At what pressure does the elastic constant C44 of Ru (hcp) reach 190.2 GPa, within 0.9 GPa? We answer this with PET-OMAD-S calculations in UPET 0.3.1. Runs are limited to 0, 3, 6 and 9 GPa, and no intermediate settings are available.

The first run, at 0 GPa, gives 173.6 GPa. At the extreme setting used first, the value was too low. Settings on one side are therefore the only ones left, and 3 GPa was tried next. It gave 179.5 GPa. A straight line through the last two runs reaches the target at about 8.4 GPa. The nearest available setting is 9 GPa, which gives 190.6 GPa. The result is within the tolerance of the target value, so no further runs are needed.

The following table collects all of these runs in the sequence in which they were performed.

```
pressure (GPa)  C44 (GPa)
0                   173.6
3                   179.5
9                   190.6
```